We ask at which biaxial strain in its plane the mean nearest-neighbour distance of ZrHfSe2S2 (single layer) reaches 2.5756 Å, within 0.0020 Å, and answer this with optB86b-vdW calculations in VASP. No settings other than -2, -1, 0, +1 and +2 % were considered in the runs.

We begin at 0 %, where the calculation yields 2.5837 Å. The current value is too high, and the physics offers a clear guide here: stretching a crystal usually moves its atoms apart. Following this, the search turns to -2 %, where the value is 2.5689 Å. A linear estimate from the last two results places the target near -1.1 %. We therefore run at -1 %, the closest available setting, and obtain 2.5763 Å. This meets the target of 2.5756 Å within the tolerance, which concludes the search after three runs.